Which thickness of a film with (001) faces gives CaS (rock salt) an electron affinity of 2.40 eV, allowing 0.01 eV? The answer comes from calculations with PW91, run in GPAW 26.7.0. Runs can only be done at 5.6, 8.5, 11.3 and 14.1 Å. Nothing in between is available.

The first run, at 14.1 Å, gives 2.43 eV. With the first run at an extreme setting giving too high a value, there was only one way to go, and 8.5 Å was run next, giving 2.32 eV. Since the results at 8.5 Å and 14.1 Å bracket the target, we try 11.3 Å, which lies in between, and obtain 2.40 eV. The target of 2.40 eV is met within the tolerance, and the search finishes after three runs.